Screening crystals that contain yttrium by effective electron mass

Goal: among 14 crystals that contain yttrium, find one whose effective electron mass is 0.38 mₑ within 0.02 mₑ. Method: r2SCAN calculations in VASP, one candidate after another.

Before choosing, we collect what is already known. Earlier calculations provide the band gap for each candidate:

```
candidate          band gap (eV)
Y2Sc2AlInN6 (Cm)             1.2
YAlO3 (P3m1)                 3.5
YSc2AlN4 (I-4m2)             0.8
Y3GaIn2N6 (P4mm)             0.9
La5YO9 (Cm)                  4.3
YSc2GaN4 (I4/mmm)            0.9
NaLiY2Se4 (Cm)               1.8
YNbNi2Sn2 (R3m)              0.5
Y2C3N6 (C2/m)                2.8
YGaO3 (R-3c)                 4.9
LuYSiGeO7 (P1)               5.0
Y2GaN3 (I4/mmm)              1.2
LaLu2YO6 (P4/mmm)            1.5
YAl2InN4 (Pmmm)              1.5
```

Earlier results for crystals that contain yttrium show that those with a larger band gap mostly have a larger effective electron mass. This rule guides the choice of the next candidate. The first calculation is for YAlO3 and gives 0.41 mₑ. The result is above the target. The next choice is a crystal with a smaller band gap: NaLiY2Se4, at 1.8 eV. It gives 0.47 mₑ. Against the expected tendency, NaLiY2Se4 moved the result away from the target. The band gap alone does not determine the outcome. The search goes on. To lower the result, we choose a smaller band gap. The candidate Y2Sc2AlInN6 (1.2 eV) gives 0.38 mₑ. This matches the target of 0.38 mₑ within the tolerance, so this crystal is the one we are looking for.